Searching films with (110) faces that contain silicon for a given surface energy

Here the task is to find, among 10 films with (110) faces that contain silicon, a crystal whose surface energy is 1.959 J/m², with a tolerance of 0.060 J/m². Each candidate is calculated separately with PBE, running Quantum ESPRESSO. From earlier calculations I already know the mean nearest-neighbour distance of each candidate:

| candidate | crystal structure | film | mean nearest-neighbour distance (Å) |
|---|---|---|---|
| CoSi2(110) | fluorite | 7.6 Å | 2.31 |
| NiMoSi(110) | half-Heusler | 7.9 Å | 2.38 |
| CoNiSiGe(110) | Pmm2 | 4.5 Å | 2.32 |
| TiPtSi(110) | half-Heusler | 4.2 Å | 2.44 |
| WSi2(110) | I4/mmm | 11.4 Å | 2.55 |
| Nb2SiC(110) | P4/mmm | 7.3 Å | 2.28 |
| In2Si2O7(110) | C2/m | 15.7 Å | 1.73 |
| SnSiO4(110) | I4_1/amd | 11.6 Å | 1.73 |
| TiSiO4(110) | I4_1md | 8.8 Å | 1.76 |
| CoMoSi(110) | half-Heusler | 3.9 Å | 2.26 |

Within films with (110) faces that contain silicon, earlier results point to a trend: the mean nearest-neighbour distance and the surface energy mostly increase together. I choose the next candidate with this in mind.

1. The first candidate is WSi2(110). It gives 2.274 J/m².
2. Too high, then. I move to NiMoSi(110), whose mean nearest-neighbour distance is smaller at 2.38 Å, and get 1.710 J/m².
3. A linear estimate from the last two runs gives a mean nearest-neighbour distance of about 2.46 Å. The closest candidate still available is TiPtSi(110), at 2.44 Å, and it comes out at 1.964 J/m².

The result lies within the tolerance of the target, which makes this the crystal I wanted.